At which strain along [001] under uniaxial stress does the mean nearest-neighbour distance of Cs2SnI4Br2 (Imm2) reach 3.093 Å, within 0.001 Å? To answer this I ran calculations with PBE in VASP. The calculations can only be carried out at -1.6, -0.8, 0, +0.8 and +1.6 %, so the answer is limited to these settings.

At +1.6 %, the first calculation gave 3.106 Å.

With the result too high, I relied on the fact that stretching a crystal usually moves its atoms apart. That points towards +0.8 %, which gave 3.104 Å.

The value moved toward the target without reaching it. Continuing in the same direction, the run at 0 % gave 3.101 Å.

On a straight line through the two latest runs, the target falls at about -2.13 %. The run at -1.6 %, the closest available, gave 3.086 Å.

Drawing a straight line through the last two results, one arrives at about -0.85 %. The closest setting available is -0.8 %, and it gave 3.093 Å.

With this result the target is met within the tolerance, after five runs.